Search for a given lattice parameter a among crystals of space group P3

The target is a lattice parameter a of 6.69 Å, within 0.06 Å, among 8 crystals of space group P3. Each candidate is calculated in turn with LDA, using VASP.

The table lists the candidates with their known mean atomic masses.

<table>
<tr><th>candidate</th><th>mean atomic mass (u)</th></tr>
<tr><td>Cs4WTeO6</td><td>78.26</td></tr>
<tr><td>TiSi3O8</td><td>21.68</td></tr>
<tr><td>Rb4WSeO6</td><td>58.39</td></tr>
<tr><td>K2SnBiAsS6</td><td>61.20</td></tr>
<tr><td>Cs4WSO6</td><td>70.29</td></tr>
<tr><td>Li2SnBiAsS6</td><td>55.35</td></tr>
<tr><td>Ta2Nb3VN6</td><td>64.63</td></tr>
<tr><td>Cs4WSeO6</td><td>74.20</td></tr>
</table>

Earlier results for crystals of space group P3 show that those with a higher mean atomic mass mostly have a larger lattice parameter a. This guides the choice among the candidates.

A first calculation, for Rb4WSeO6, yields 6.32 Å. The value is below the target. A candidate with a higher mean atomic mass, Cs4WSO6 at 70.29 u, gives 6.48 Å. Since the result falls short of the target, Cs4WSeO6 follows, its mean atomic mass being higher at 74.20 u. The result is 6.57 Å. With the result too low, Cs4WTeO6 is chosen for its higher mean atomic mass of 78.26 u. It returns 6.64 Å. This is the crystal the search was looking for, found after four runs.